The aim is to find the share of Lu replaced by Y at which LuNiSb (half-Heusler) has a lattice parameter a of 6.2051 Å, within 0.0050 Å. The lattice parameter a is calculated with PBEsol in the unnamed plane-wave code. The available settings are limited to 0, 25, 50, 75 and 100 %.

The first run, at 50 %, gives 6.2253 Å.

This is too high, and one run does not show in which direction to go, so a second run is made at 0 %. It gives 6.1775 Å.

A straight line through the two latest runs meets the target at roughly 29 %. The next run is therefore at 25 %, the nearest available setting, giving 6.2018 Å.

With 6.2018 Å at 25 %, the target of 6.2051 Å is met after three runs.